We want to find the biaxial strain in the (111) plane at which Sc2Ge2O7 (Fd-3m) has a strain normal to the plane of -0.95 %, give or take 0.10 %. The runs use MACE-MPA-0 in MACE. Only the settings -1.6, -0.8, +0.8 and +1.6 % can be computed, and the search is restricted to these values.

We start at -0.8 % and obtain 0.74 %. The result so far is too high, and a crystal that is stretched in a plane usually gets thinner across it. On that basis the search continues with +0.8 %, which returns -0.70 %.

The last step went the right way but not far enough, so we go on to +1.6 %. It gives -1.37 %. Between the neighbouring settings +0.8 % and +1.6 % the result crosses the target of -0.95 %, but neither run is within the tolerance. We therefore report the closer one, +0.8 %, with -0.70 %. A straight line through the two results suggests the target lies at about +1.10 %.